Calculations with MACE-MPA-0 in MACE locate the biaxial strain in the (010) plane that brings the density of SiO2 (C2/c) to 2.06 g/cm³, within 0.01 g/cm³. Results are available solely for -1.6, -0.8, 0, +0.8 and +1.6 %.

Initially, at -1.6 %, the value is 2.19 g/cm³. The value so far is too high. Since stretching a crystal usually lowers its density, the next run uses 0 %, which gives 2.11 g/cm³. A straight line through the last two runs reaches the target at about +1.00 %, and the nearest available setting, +0.8 %, gives 2.07 g/cm³. This is within the tolerance of the target, and the search ends.

The runs described above are listed below in the order performed.

| strain (%) | density (g/cm³) |
|---|---|
| -1.6 | 2.19 |
| 0 | 2.11 |
| 0.8 | 2.07 |